### Selection of a crystal by Young's modulus from crystals that contain aluminium

Which of 10 crystals that contain aluminium has a Young's modulus of 70 GPa, within 1 GPa? The Young's modulus is calculated with GFN1-xTB in tblite, one candidate at a time. Earlier calculations give the mean nearest-neighbour distance of each candidate:

```
candidate       structure  mean nearest-neighbour distance (Å)
AlGa5As6             P3m1                                2.477
Al2Ga3As4P             Cm                                2.419
Sc2Al6Ga3InP12         P1                                2.378
Al2GaAs2P           I-4m2                                2.416
Al12SbAsP10          Amm2                                2.393
AlIn5P6              P3m1                                2.532
Al2Ga2SbAsP2           Cm                                2.420
Al4GaAsP4             I-4                                2.395
Al3In2P5             Imm2                                2.421
Al2Ga2SbAs2P         Aem2                                2.434
```

The choice of the next candidate follows a trend from earlier results for crystals that contain aluminium: where the mean nearest-neighbour distance is larger, the Young's modulus is mostly lower.

1. For Al2Ga2SbAsP2, the first candidate, the Young's modulus is 80 GPa.
2. The result exceeds the target. Next comes AlGa5As6, whose mean nearest-neighbour distance is larger at 2.477 Å. Result: 67 GPa.
3. The result falls short of the target. Next comes Al2Ga2SbAs2P, whose mean nearest-neighbour distance is smaller at 2.434 Å. Result: 70 GPa.

With this result inside the tolerance, the crystal is identified and the search is complete after three runs.